**A target band gap among crystals that contain arsenic**

Using PBEsol in CP2K 2026.2, we calculate the band gap of 11 crystals that contain arsenic one at a time until one reaches 0.833 eV, within 0.040 eV. All structures had been relaxed with r2SCAN before the properties were calculated with a different method. The following list gives the known mean atomic mass for all candidates.

```
candidate    structure  mean atomic mass (u)
NaAsBrN            R3m                  48.0
TaAs2             C2/m                 110.3
NaHgAs          P4/nmm                  99.5
Al5B2As7           R3m                  48.6
RbAsF6             R-3                  34.3
AlBAs2      I2_12_12_1                  46.9
Al2In3As5          R3m                  77.3
Nb5As6        P6_3/mcm                  83.1
PtAs2             Pa-3                 115.0
Ta3Nb3As5P          Cm                 102.3
Sc2AsS            R-3m                  49.2
```

Earlier results for crystals that contain arsenic show that those with a higher mean atomic mass mostly have a smaller band gap, and we use this to guide the choice of the next candidate.

Ta3Nb3As5P is calculated first, and its band gap is 0.000 eV.

Since the result is below the target, we turn to a crystal with a lower mean atomic mass, namely Nb5As6 (83.1 u). It gives 0.000 eV.

That is too low, so the next candidate should have a lower mean atomic mass: Sc2AsS, with 49.2 u, which gives 0.000 eV.

The result is too low, so we pick RbAsF6, which has a lower mean atomic mass of 34.3 u. Its calculation gives 5.476 eV.

A straight line through the last two results puts the target at a mean atomic mass of about 46.9 u. Of the candidates left, AlBAs2 comes nearest with 46.9 u, and it gives 0.820 eV.

This crystal satisfies the target of 0.833 eV, which ends the search.